At which pressure does the mean nearest-neighbour distance of Co3PtSi2Ge2 (Pm) reach 2.300 Å, within 0.002 Å? We answer this with r2SCAN calculations in VASP 6.6.1. Our choice is restricted to 0, 3, 6 and 12 GPa, because these are the only settings at which a run can be done.

At 0 GPa, the starting point, the result is 2.320 Å. The value so far is too high. Since pressure usually brings the atoms closer together, the next run uses 6 GPa, which gives 2.300 Å. This matches the target of 2.300 Å within the tolerance, so the search stops after two runs.